**Si2Ge3 (R3m): the biaxial strain in the (100) plane required for a given density**

For Si2Ge3 (R3m), the biaxial strain in the (100) plane was sought at which the density equals 4.319 g/cm³, within 0.010 g/cm³. The answer was obtained from Tersoff calculations in LAMMPS 22 Jul 2025. No runs can be made at settings other than -1.5, 0, +1.5 and +3 %.

A value of 4.227 g/cm³ was obtained from the first run, at 0 %. It is known that stretching a crystal usually lowers its density. With the current value too low, the search was therefore moved to -1.5 %, where 4.324 g/cm³ was found. The target of 4.319 g/cm³ is met within the tolerance, so no further runs were needed.